Finding the biaxial strain in the (0001) plane that gives Ti3C2 (R3m) the volume per atom we want

We now use Quantum ESPRESSO 7.5 and PBE to find out at what biaxial strain in the (0001) plane the volume per atom of Ti3C2 (R3m) comes to 12.53 Å³, allowing a tolerance of 0.03 Å³. Only the following settings are available for the runs: 0, +1, +2 and +3 %.

A first run at 0 % returns 12.18 Å³.

With the value currently too low, we can use the fact that stretching a crystal usually gives it more volume. This points us to +2 %, which gives 12.54 Å³.

This is near enough to 12.53 Å³, so we stop after two runs.

For the record, interpolation between the runs puts exactly 12.53 Å³ at about +1.94 %.